This search goes through 9 crystals of space group P6_3mc that contain nitrogen to find one with a minimum direct gap of 1.3 eV within 0.1 eV. The calculations use r2SCAN in the unnamed code, one crystal at a time. The following table lists the volume per atom of each candidate, taken from earlier calculations.

```
candidate  volume per atom (Å³)
Ga3InN4                   12.33
Ga2InN3                   12.73
AlGa2N3                   11.05
CuCSN                     16.96
AlIn2N3                   13.83
CuCNO                     12.21
AlGaInN3                  12.40
Al2GaN3                   10.73
Al2InN3                   12.05
```

Earlier results for crystals of space group P6_3mc that contain nitrogen show that those with a larger volume per atom mostly have a smaller minimum direct gap. This guides the choice of the next candidate.

The first candidate is CuCNO, and its minimum direct gap comes out as 1.8 eV. Since the value is too high, the next candidate is Ga2InN3, with a larger volume per atom of 12.73 Å³. Its result is 0.9 eV. Following a straight line through the last two results, the target should lie near a volume per atom of 12.50 Å³. The closest remaining candidate, AlGaInN3 at 12.40 Å³, gives 1.3 eV. The search is complete after three runs, with this crystal as the result.